## Matching a wanted elastic constant C11 within crystals that contain oxygen

Task: among 12 crystals that contain oxygen, find one whose elastic constant C11 is 141 GPa, within 10 GPa. Candidates are computed one after another. We use SevenNet-0 in SevenNet 0.13.0. Each candidate's formation energy was calculated before. The values are listed here.

\begin{tabular}{lrr}
\hline
candidate & structure & formation energy (eV/atom) \\
\hline
MgTiO3 & R-3 & -2.999 \\
Ca2TaSnO6 & P4/mmm & -2.453 \\
ZnCd2O3 & P-6m2 & -1.084 \\
LiGe2BiO6 & P4/mmm & -1.470 \\
KSrTi2O6 & P4/mmm & -2.743 \\
Y2O3 & R-3c & -3.544 \\
Ca2NbSnO6 & P4/mmm & -2.393 \\
BeO & wurtzite & -2.772 \\
K2Sr2Si2O7 & P-3 & -2.569 \\
KAuSeO6 & P312 & -0.559 \\
Zr3GeO8 & R-3m & -2.728 \\
HfTaO4 & P4/mmm & -2.927 \\
\hline
\end{tabular}

Among crystals that contain oxygen, a higher formation energy mostly goes with a lower elastic constant C11. Earlier results show this. We use it to pick the next candidate.

The first calculation is for Ca2TaSnO6. It yields 211 GPa.

The value is too high. We choose LiGe2BiO6, whose formation energy is higher, at -1.470 eV/atom. It returns 274 GPa.

LiGe2BiO6 breaks the rule of thumb. Its result moved away from the target. The formation energy does not settle the matter alone. We keep searching. Since the value is too high, we choose KAuSeO6, whose formation energy is higher, at -0.559 eV/atom. Its result is 128 GPa.

The value is too low. We choose ZnCd2O3, whose formation energy is lower, at -1.084 eV/atom. It returns 138 GPa.

ZnCd2O3 meets the target with 138 GPa. The search took four runs.